Which of the 9 crystals of space group P-4m2 has an effective electron mass of 0.291 mₑ, to within 0.010 mₑ? Calculations with SCAN in VASP answer this, taking one candidate at a time. Known band gap of the candidates (earlier calculations):

| candidate | band gap (eV) |
|---|---|
| K3NaTe2 | 2.5 |
| ZnBeS2 | 3.5 |
| ZnPbTe2 | 0.3 |
| InBN2 | 1.1 |
| ScInN2 | 1.6 |
| ZrHfO4 | 4.9 |
| Al3InSb4 | 1.1 |
| InAlSb2 | 0.7 |
| KNa3Te2 | 2.5 |

The choice is guided by earlier results for crystals of space group P-4m2, in which a larger band gap was mostly accompanied by a larger effective electron mass.

Starting with Al3InSb4, the calculated effective electron mass is 0.149 mₑ. The value is below the target, which calls for a larger band gap. ScInN2, at 1.6 eV, gives 0.275 mₑ. Since the value lies below the target, K3NaTe2 is chosen for its larger band gap of 2.5 eV. It yields 0.293 mₑ. With this result the crystal matches the target of 0.291 mₑ within the tolerance, and the search stops.